Screening crystals that contain oxygen by Young's modulus

Among 11 crystals that contain oxygen, we look for one with a Young's modulus of 57.54 GPa, to within 9.00 GPa. Each candidate is calculated in turn, with MACE-MPA-0 in MACE 0.3.16. For reference, these are the volumes per atom of the candidates from earlier calculations.

| candidate | volume per atom (Å³) |
|---|---|
| TaAlPb2O6 (P4/mmm) | 12.707 |
| VSiO4 (I4_1md) | 9.135 |
| Sb4PClO4 (C2/m) | 18.995 |
| LuScTa2O8 (C2) | 11.677 |
| WSnO5 (Pmn2_1) | 14.517 |
| Rb3K3Ag2O2 (P4mm) | 32.864 |
| MgZnCd2S2O2 (Amm2) | 19.692 |
| AlGaCu2O4 (P-31m) | 10.869 |
| ZrHfGeSnO6 (R3m) | 15.013 |
| Mg2ZnCdO4 (C2) | 10.771 |
| BaZrAl2O6 (P4/mmm) | 10.875 |

For crystals that contain oxygen, earlier results suggest a simple rule: a larger volume per atom mostly means a lower Young's modulus. We follow it here.

The first candidate, TaAlPb2O6, comes out at 242.49 GPa.

The value is too high. Going to a larger volume per atom, the next candidate is MgZnCd2S2O2 at 19.692 Å³, giving 55.55 GPa.

That is within the tolerance, so the search is over.